**Finding the share of O replaced by S that gives ZnO (wurtzite) a set mean nearest-neighbour distance**

Task: find the share of O replaced by S at which the mean nearest-neighbour distance of ZnO (wurtzite) reaches 2.026 Å within 0.020 Å, using PET-MAD-S 1.6 calculations in UPET 0.3.1. Only the settings 0, 12.5, 50, 75 and 100 % are available for runs.

A first run at 50 % yields 2.073 Å. The value exceeds the target. A second run at 100 %, to find the direction, gives 2.334 Å.

Wrong direction, so the next run goes to the other side, at 0 %: 1.969 Å. The last two runs, joined by a straight line, point to about 16 %. At 12.5 %, the closest available, the result is 1.994 Å. No setting meets the tolerance. 12.5 % and 50 % are neighbours whose results bracket 2.026 Å, and the closer one is 12.5 % (1.994 Å). Linear interpolation puts the target near 28 %.